Searching crystals of three elements for a given band gap

The question is which of 13 crystals of three elements reaches a band gap of 1.39 eV, give or take 0.20 eV. Each candidate gets its own HSE06@PBE calculation in GPAW. All structures had already been relaxed with PBEsol before these calculations.

We already have the mean atomic mass for every candidate, listed below.

```
candidate  structure  mean atomic mass (u)
Cd4HgTe5          Cm                128.82
Ca2Ta2O7       Fd-3m                 50.37
LuBO3           R-3c                 46.76
RbAlH4         I-4m2                 19.41
HfGe5N8          I-4                 46.69
Li8PbO6          R-3                 23.91
LaY3O6            Cm                 50.16
SiCO4         P6_3mc                 17.35
AlB5N6            R3                 13.76
Y2AsN           P3m1                 66.69
HfWO5           Pmma                 63.19
AlGa5As6          R3                 68.76
LiZnN         P2_1/c                 28.78
```

Earlier results for crystals of three elements show that those with a higher mean atomic mass mostly have a smaller band gap. We can use that to guide the choice. The first candidate is LuBO3, which gives 7.17 eV. Since the result is above the target, we pick Cd4HgTe5 with its higher mean atomic mass of 128.82 u. That gives 1.10 eV. Too low. Next is AlGa5As6, whose mean atomic mass is lower at 68.76 u, and it gives 1.35 eV. That matches the target of 1.39 eV within the tolerance, so this crystal is the one we wanted.